For Al3GaO6 (R3), we want a band gap of 4.69 eV (within 0.05 eV) and ask which biaxial strain in the (0001) plane gives it. Calculations with PBEsol in GPAW were used to find out. The geometries were relaxed first, using PBE, and then kept fixed for these calculations. Only the settings -2.4, -1.2, 0, +1.2 and +2.4 % were possible for the runs.

We started at 0 % and got 4.47 eV. That falls short of the target. To find out which direction helps, we made a second run at +1.2 % and got 4.21 eV. A straight line through the last two runs reaches the target at about -1.0 %. The nearest setting we can use is -1.2 %, and it gives 4.67 eV. That does it. -1.2 % gives 4.67 eV, and we reached the target of 4.69 eV in three runs.

The table that follows gives each of these runs in the order they were performed.

```
strain (%)  band gap (eV)
0                    4.47
1.2                  4.21
-1.2                 4.67
```